The aim is to find the thickness of a film with (110) faces at which the minimum direct gap of Ca3BN3 (P4/mmm) equals 0.883 eV to within 0.010 eV. Calculations were performed with PBE in SIESTA 5.4.2. Prior to these calculations, the crystal structures were relaxed with PBEsol. Calculations are available only at 5, 7.5, 10 and 12.5 Å.

At 5 Å, the first calculation yields 1.169 eV. A value that is too high at the very end of the range leaves only the settings on one side to be tried, and the search accordingly moved to 7.5 Å, where the result was 1.058 eV. The target has not yet been reached in this direction. A run further on, at 10 Å, gives 0.955 eV. The last step went in the right direction but not far enough, so the next run was made further on, at 12.5 Å. It gives 0.886 eV. The result agrees with the target of 0.883 eV within the tolerance, so no further runs were made.